Finding the pressure that gives AlGaInN3 (Cmc2_1) a chosen lattice parameter b

The question is this. At what pressure does the lattice parameter b of AlGaInN3 (Cmc2_1) reach 16.867 Å, within 0.020 Å? We answer it with MACE-MPA-0 calculations in MACE. The available settings are 0, 2.5, 5 and 10 GPa. No others can be run.

To begin, we take 2.5 GPa. This yields 17.106 Å. So far the value is too high. Since pressure usually shortens the lattice parameters, the search moves to 10 GPa. The result is 16.867 Å. This is within the tolerance, so the search ends.